## Memo: thickness of a film with (100) faces needed to reach a target maximum atomic spin moment for VO2 (P4_2/mnm)

This memo reports a search for the thickness of a film with (100) faces at which VO2 (P4_2/mnm) has a maximum atomic spin moment of 1.074 μB, to within 0.009 μB. All runs use PBE in the unnamed plane-wave code. Only the following settings can be checked: 6.9, 9.2, 11.5 and 13.7 Å.

First, at 13.7 Å: 0.993 μB. Too low at the extreme setting means every candidate left lies on one side of it. The next run uses 9.2 Å and returns 1.074 μB. That is within tolerance of the target, so the search stops here.